For 8 tin vacancies in crystals that contain sulfur, the defect formation energy is calculated successively with PET-OMat-S in UPET 0.3.1 until one is found with a value of 2.07 eV, within 0.10 eV. The table below lists the outward shift of the neighbours of every candidate, taken from earlier calculations.

```
candidate   crystal structure                                                                defect  mean outward shift of neighbours (Å)
Sn2SeS                   R-3m                           Sn vacancy (next to 6 Se), cell of 31 atoms                                   0.1
Co3Sn2S2                 R-3m                            Sn vacancy (8-fold site), cell of 27 atoms                                   0.1
SnPb2SeS2                P3m1  Sn vacancy, +1% biaxial strain in the (0001) plane, cell of 23 atoms                                   0.1
Sn3Te2S                 P-3m1                   Sn vacancy (next to 3 S and 3 Te), cell of 23 atoms                                   0.2
SnSeS                       –            Sn vacancy (next to 2 S and 4 Se), sheet, cell of 26 atoms                                  -0.1
TaSn2Se3S3                  –            Sn vacancy (next to 2 S and 4 Se), sheet, cell of 26 atoms                                   0.0
GeSn2Te2S                P3m1                            Sn vacancy (3-fold site), cell of 23 atoms                                   0.3
Cu2ZnSnS4                 I-4                                          Sn vacancy, cell of 31 atoms                                   0.0
```

The choice of candidates rests on earlier findings for tin vacancies in crystals that contain sulfur, according to which their outward shifts of the neighbours and defect formation energies mostly vary in opposite directions.

Starting with the Sn vacancy in Sn3Te2S, the calculated defect formation energy amounts to 0.50 eV. As the result is too low, the Sn vacancy in TaSn2Se3S3 is chosen next, its outward shift of the neighbours of 0.0 Å being smaller. It produces 2.11 eV. This crystal is therefore the one sought, and the search concludes.